Adjusting the pressure to set the lattice parameter c of LaAlO3 (R-3c)

In this section, the pressure was sought at which the lattice parameter c of LaAlO3 (R-3c) reached 12.9062 Å to within 0.0100 Å. The runs were made with PBE+D3 in SIESTA. No settings other than 0, 3, 6 and 12 GPa could be used for the runs.

Starting at 0 GPa, the calculation gave 13.1443 Å. The current result was too high. As pressure usually shortens the lattice parameters, the setting was moved to 6 GPa, where the value came out at 13.0184 Å. A straight line through the two most recent runs met the target at roughly 11.3 GPa. Since 12 GPa was the nearest available setting, it was taken next. It gave 12.9130 Å. This result met the target of 12.9062 Å within the tolerance, which ended the search after three runs.